Goal: pick, from 10 aluminium vacancies, a crystal with a defect formation energy of 1.76 eV within 0.30 eV. The defect formation energy comes from MACE-MPA-0 runs in MACE, one candidate at a time.

Earlier calculations give the outward shift of the neighbours of each candidate, as listed below.

```
candidate,crystal structure,defect,mean outward shift of neighbours (Å)
MgAl2,cubic Laves,"Al vacancy, cell of 47 atoms",-0.1
Al4Cu3,C2/m,"Al vacancy (next to 7 Al and 5 Cu), cell of 34 atoms",0.0
AlP,I-4m2,"Al vacancy, −2% biaxial strain in the (001) plane, cell of 31 atoms",-0.2
Al3In3SbAs5,Cm,"Al vacancy (site 2 of 3), cell of 35 atoms",-0.3
AlF3,ReO3 type,"Al vacancy, cell of 31 atoms",0.1
Al4C3,R-3m,"Al vacancy (1-fold site), cell of 27 atoms",0.3
Al4CoNiRu2,R-3m,"Al vacancy (8-fold site), cell of 31 atoms",0.0
InAlN2,Cm,"Al vacancy (site 2 of 3), cell of 35 atoms",0.2
TaAlCu,Amm2,"Al vacancy (next to 2 Al, 4 Cu and 6 Ta), cell of 35 atoms",0.0
Ta2NbAl12W,Pmmm,"Al vacancy (site 5 of 6), cell of 31 atoms",0.0
```

The choice draws on earlier results for aluminium vacancies: where the outward shift of the neighbours is larger, the defect formation energy is mostly higher as well. The first candidate is the Al vacancy in AlF3, with a defect formation energy of 17.29 eV. Too high. The next choice is the Al vacancy in Al3In3SbAs5, with a smaller outward shift of the neighbours of −0.3 Å, and it returns 1.86 eV. This crystal fits the target of 1.76 eV, and the search stops here.